The goal is a lattice parameter a of 5.3378 Å, within 0.0030 Å. The candidates are 8 crystals of space group P4/m that contain carbon. We calculate them one after the other with MACE-MPA-0, using MACE.

The table below lists the known mean atomic mass of each candidate.

```json
[
  {"candidate": "CaHfB4C4", "mean atomic mass (u)": 31.0},
  {"candidate": "CaTiB4C4", "mean atomic mass (u)": 17.9},
  {"candidate": "LaNdB4C4", "mean atomic mass (u)": 37.4},
  {"candidate": "CaMnB4C4", "mean atomic mass (u)": 18.6},
  {"candidate": "LaYB4C4", "mean atomic mass (u)": 31.9},
  {"candidate": "LaScB4C4", "mean atomic mass (u)": 27.5},
  {"candidate": "CaZrB4C4", "mean atomic mass (u)": 22.3},
  {"candidate": "CaTaB4C4", "mean atomic mass (u)": 31.2}
]
```

We use a trend from earlier results. In crystals of space group P4/m that contain carbon, a higher mean atomic mass usually comes with a larger lattice parameter a. The search begins with CaMnB4C4, which gives 5.2998 Å. Too low. We move to a higher mean atomic mass and choose LaScB4C4, whose mean atomic mass is 27.5 u. The result is 5.3384 Å. This value is close enough to 5.3378 Å. We have found our crystal.